Determination of the biaxial strain in the (001) plane that yields a prescribed density in Ba2HfTiO6 (P4/mmm)

The aim is a density of 7.092 g/cm³ for Ba2HfTiO6 (P4/mmm), with a tolerance of 0.020 g/cm³. The required biaxial strain in the (001) plane is located by a series of r2SCAN calculations in the unnamed code. The settings considered here are restricted to -1.5, -0.75, 0, +0.75 and +1.5 %.

The search is begun at 0 %, where 7.239 g/cm³ is found. It is known that stretching a crystal usually lowers its density. With the current value too high, the calculation was therefore repeated at +1.5 %, which yielded 7.086 g/cm³. This lies within the tolerance, and the search was concluded after two runs. By interpolation between the runs, the target of exactly 7.092 g/cm³ is placed at about +1.441 %.